### Screening crystals that contain nitrogen by Young's modulus

This search goes through 12 crystals that contain nitrogen looking for a Young's modulus of 328 GPa within 10 GPa. The Young's modulus of each candidate comes from a separate PET-OMAD-S calculation in UPET 0.3.1. Each candidate's formation energy is known from previous calculations and is listed below.

```
candidate  structure  formation energy (eV/atom)
Hf2CN         P4/mmm                       -1.55
Mg2SiGeN4       P2_1                       -1.00
Sc3TiN4        Pm-3m                       -2.05
YAl2GaN4       P-42m                       -1.13
Li2PbPN       P4/mmm                       -0.02
HfTaN         P4/nmm                       -0.91
Hf2TiN3        P-3m1                       -1.93
YSc6GaN8          C2                       -1.77
Zr5HfC3N3         Cm                       -1.52
Ta3NbN4           C2                       -1.29
Y2ScInN4        P4mm                       -1.38
Zr3CN            R3m                       -1.22
```

In earlier results for crystals that contain nitrogen, the Young's modulus was mostly lower where the formation energy was higher. We use that to pick the next candidate. The first candidate is Hf2TiN3, and its Young's modulus comes out at 373 GPa. Above target. Going to a higher formation energy, we calculate YSc6GaN8 (-1.77 eV/atom) and get 327 GPa. That matches 328 GPa within the tolerance, so this crystal is the one, found after two runs.